Finding a crystal with a target elastic constant C13 among crystals of four elements

The aim was to find, among 13 crystals of four elements, a crystal whose elastic constant C13 is 79.1 GPa to within 5.0 GPa. Each candidate was calculated separately using PET-OMat-S in UPET. Listed here is the volume per atom of each candidate, as obtained in earlier calculations.

```
candidate    structure  volume per atom (Å³)
Zr6AlSiC4        P-6m2                  15.6
Sr2ZrCrO6       P4/mmm                  13.2
SnSb2Te2Se2       R-3m                  29.0
AlCd2AgO4        I-42m                  14.9
Al2Ga2In3P7        R3m                  23.2
TaNbCN             P-6                  12.0
TiNbCoRu          P4mm                  14.7
Li2MoGeO6          R-3                   9.8
Zr2Hf2VN5         R-3m                  11.4
GaB2PN2          I-4m2                   9.7
ZrTaSiC            R3m                  15.1
VZnCu2S4           I-4                  18.8
CaZn3SeS3         P3m1                  23.6
```

For crystals of four elements, previous results indicate that the volume per atom and the elastic constant C13 tend to move in opposite directions: where the volume per atom is larger, the elastic constant C13 is mostly lower. This informs the order of candidates.

The first candidate is Li2MoGeO6, with a calculated elastic constant C13 of 95.3 GPa. The value is too high. Moving to a larger volume per atom, the next candidate was TaNbCN, with 12.0 Å³, and it gave 142.4 GPa. This result for TaNbCN runs against the expected trend, so the volume per atom cannot be relied on entirely. Since the result is above the target, I chose a crystal with a larger volume per atom, namely VZnCu2S4 (18.8 Å³), which gave 67.6 GPa. A linear estimate from the last two points places the target near a volume per atom of 17.8 Å³. The closest remaining candidate is Zr6AlSiC4, at 15.6 Å³, which yielded 81.1 GPa. This is the crystal in question, and the search ends after four runs.